## Matching a wanted minimum direct gap within crystals of space group P2_1/c

Out of 9 crystals of space group P2_1/c, which has a minimum direct gap of 0.416 eV, within 0.080 eV? I computed candidates one after another with r2SCAN in VASP. Earlier calculations give the mean nearest-neighbour distance of each candidate:

| candidate | mean nearest-neighbour distance (Å) |
|---|---|
| NbAlO4 | 1.91 |
| SrVN2 | 2.01 |
| Sn2O3 | 2.08 |
| Pb2O3 | 2.19 |
| Ge2O3 | 1.90 |
| HgP2 | 2.30 |
| TiGeO4 | 1.90 |
| Na3InF6 | 2.13 |
| GeSnO4 | 1.92 |

Among crystals of space group P2_1/c, those with a larger mean nearest-neighbour distance have mostly had a smaller minimum direct gap in earlier results. That guides which candidate to try.

I started with GeSnO4. Its minimum direct gap comes out as 1.849 eV. Above the target. A larger mean nearest-neighbour distance is tried with SrVN2 (2.01 Å), which gives 0.462 eV. That is the one, so no further candidates need to be checked.